The aim here is to find the pressure at which the density of ScNbO4 (P-4m2) reaches 5.57 g/cm³, within 0.03 g/cm³. Calculations with PBE in VASP provide the answer. Runs are available at 0, 5, 10, 15 and 20 GPa and at no other settings.

Starting at 0 GPa, the calculation returns 5.15 g/cm³. So far the result is too low. Physics offers a guide here: pressure raises the density. Following that hint, the next run uses 10 GPa and yields 5.44 g/cm³.

A linear estimate from the last two runs points to roughly 14.5 GPa, so the next run uses the nearest available setting, 15 GPa, and yields 5.56 g/cm³. That falls inside the tolerance, which brings the search to a close.